**Finding the share of Hf replaced by Zr that gives Hf3Sn3N8 (R-3m) the right density**

At what share of Hf replaced by Zr does Hf3Sn3N8 (R-3m) arrive at a density of 7.9 g/cm³, give or take 0.2 g/cm³? The search below answers this with PBEsol calculations in VASP. Because runs can only be performed at 0, 33.3, 66.7 and 100 %, the question comes down to choosing among these settings.

The search begins at 100 %, where the result is 6.6 g/cm³. Since the opening run was already at an extreme setting and fell short, the search could only move in one direction from there. It turned next to 33.3 %, which yields 8.2 g/cm³. The runs at 33.3 % and 100 % fall on either side of the target, so the next one goes to 66.7 %, between them, giving 7.4 g/cm³. Settings 33.3 % and 66.7 % sit next to each other in the available range, and the target of 7.9 g/cm³ falls between their results. Neither is close enough to count, however. The best that can be offered is 33.3 %, which gives 8.2 g/cm³, together with a linear estimate of about 46 % for where the target would be reached.